The question is which of 13 crystals of four elements has a mean nearest-neighbour distance of 2.719 Å, within 0.030 Å. The mean nearest-neighbour distance is calculated for one candidate at a time with PBEsol in VASP 6.6.1.

Already available for all candidates is the mean atomic mass, as listed below.

| candidate | structure | mean atomic mass (u) |
|---|---|---|
| Al2Ga3InN6 | Pm | 38.5 |
| TaSn2BiO6 | Fm-3m | 72.3 |
| TiNbCN | R3m | 41.7 |
| CoWMo2Si8 | Immm | 54.9 |
| BaSrBi5Sb | P4/mmm | 174.0 |
| Ga4InAsP4 | I-4 | 59.3 |
| Si6GeSn2C7 | P3m1 | 35.2 |
| TaWMoP3 | Amm2 | 92.3 |
| TiTa2Nb2N5 | C2/m | 66.6 |
| MgMnTeSe | Cm | 71.5 |
| ZnCd2HgTe4 | I-4 | 125.1 |
| TiCoNi2Si4 | Pm | 42.1 |
| CuBSeS | P-4 | 46.3 |

Earlier results for crystals of four elements show that those with a higher mean atomic mass mostly have a larger mean nearest-neighbour distance. This was used to guide the choice of candidates.

TiNbCN is calculated first, and its mean nearest-neighbour distance comes out as 2.146 Å. Since the value is too low, a higher mean atomic mass is looked for. TaWMoP3 (92.3 u) is chosen and gives 2.460 Å. The linear estimate from the last two results is a mean atomic mass of about 134.0 u. The remaining candidate nearest to that is ZnCd2HgTe4, at 125.1 u, and it gave 2.703 Å. The search is complete at this point. The crystal sought is this one, found after three runs.